Calculations with r2SCAN in the unnamed code are used to find which of 14 films with (11-20) faces that contain phosphorus has an ionisation energy of 5.868 eV to within 0.080 eV, treating one candidate at a time. For each candidate, the band gap has already been calculated. The values are as follows.

| candidate | crystal structure | film | band gap (eV) |
|---|---|---|---|
| Ga4Sb2AsP(11-20) | – | 8 Å, P at the surface | 1.1 |
| Ga2In3As3P2(11-20) | R3m | 8.2 Å | 1.5 |
| In4AsP3(11-20) | P3m1 | 4.2 Å | 2.2 |
| AlBPN(11-20) | P3m1 | 7.9 Å | 2.1 |
| AlGa2AsP2(11-20) | P3m1 | 7.9 Å | 1.5 |
| Al4SbAsP2(11-20) | R3m | 4.1 Å | 2.3 |
| Cd2PCl(11-20) | R3m | 10.8 Å | 1.2 |
| GaIn2P3(11-20) | P3m1 | 6.1 Å | 0.9 |
| GaIn4P5(11-20) | R3m | 4.1 Å | 2.1 |
| In3P2N(11-20) | P3m1 | 3.9 Å | 1.9 |
| GaAlP2(11-20) | P3m1 | 7.7 Å | 2.1 |
| Sr2Au2AsP(11-20) | P-6m2 | 11.0 Å | 0.2 |
| Cs4CdAsP(11-20) | R3m | 12.4 Å | 0.7 |
| Sc2BiP(11-20) | P6_3/mmc | 3.8 Å | 0.9 |

Earlier results for films with (11-20) faces that contain phosphorus show that those with a larger band gap mostly have a higher ionisation energy. This guides the choice of candidates. The first calculation concerns Cd2PCl(11-20). Its ionisation energy comes out at 5.094 eV. Since the value falls short of the target, the next candidate should have a larger band gap. The calculation for In3P2N(11-20), whose band gap is 1.9 eV, gives 5.649 eV. From the last two results, a straight line gives a band gap of about 2.2 eV as the estimate for the target. The candidate closest to it among those remaining is In4AsP3(11-20) (2.2 eV), for which the calculation gives 5.738 eV. To bring the result up, a candidate with a larger band gap is needed. The next calculation is for Al4SbAsP2(11-20), with a band gap of 2.3 eV, and gives 5.886 eV. With this result inside the tolerance, the search identifies this crystal as the one sought.